Matching the volume per atom of SrLi4TeC (R3m) to a goal through the pressure

Using PET-OMat-S in UPET, we look for the pressure that brings the volume per atom of SrLi4TeC (R3m) to 18.1 Å³, with a tolerance of 0.2 Å³. The available settings are limited to 0, 3, 6 and 9 GPa.

The first run, at 9 GPa, gives 15.0 Å³. Our current value is too low, and pressure lowers the volume per atom. The search therefore moves to 6 GPa, which gives 15.7 Å³. The change helped but fell short, so we continue in the same direction to 3 GPa, which yields 16.7 Å³. From a straight line through the previous two runs, the estimate is about -1.2 GPa. The next run is at 0 GPa, as near to it as we can get, giving 18.1 Å³. That is within the tolerance, so the search ends here.